# Dependence of the band gap of Cu2SiSeS2 (Imm2) on thickness of a film with (010) faces

To locate the thickness of a film with (010) faces that brings the band gap of Cu2SiSeS2 (Imm2) to 0.36 eV (tolerance 0.01 eV), we carried out a series of PBEsol calculations with VASP 6.6.1. Calculations are available only at the following settings: 5.5, 11, 16.5 and 22 Å.

An initial calculation at 11 Å yields 0.40 eV. The result is too high. Because one run does not reveal the trend, a further calculation at 16.5 Å was carried out, giving 0.36 eV. The result is within the tolerance, so no further runs were required.